Searching crystals of space group P4/mmm for a given Debye temperature

Take 10 crystals of space group P4/mmm. We're looking for a Debye temperature of 438.98 K, to within 10.00 K. We compute one candidate at a time, with PET-OMat-S in UPET 0.3.1.

Each candidate has a known mean nearest-neighbour distance from earlier calculations. They are listed below.

\begin{tabular}{lr}
\hline
candidate & mean nearest-neighbour distance (Å) \\
\hline
Nb2CuRu & 2.74 \\
Fe5Co2PdPt2 & 2.57 \\
K2WSnO6 & 2.14 \\
Zn2AuRe & 2.73 \\
Lu2Ga8Cu & 2.76 \\
FeRu & 2.58 \\
TaCo6W & 2.53 \\
VCoSi2 & 2.50 \\
TiNbC2 & 2.21 \\
Ti2AlMo & 2.74 \\
\hline
\end{tabular}

Earlier results for crystals of space group P4/mmm show a pattern. Those with a larger mean nearest-neighbour distance mostly have a lower Debye temperature. We use that to pick the next candidate.

The first run is Lu2Ga8Cu, and it gives 256.02 K. Too low. So next we want a smaller mean nearest-neighbour distance. That's VCoSi2, at 2.50 Å. It gives 373.76 K. That's below the target. We go for a smaller mean nearest-neighbour distance: TiNbC2, with 2.21 Å. Result: 781.16 K. That was three runs in total. Put the results next to the search rule and we get a window for the mean nearest-neighbour distance, from 2.21 Å to 2.50 Å. None of the untried crystals fits in that window. The nearest value we saw was for VCoSi2: 373.76 K.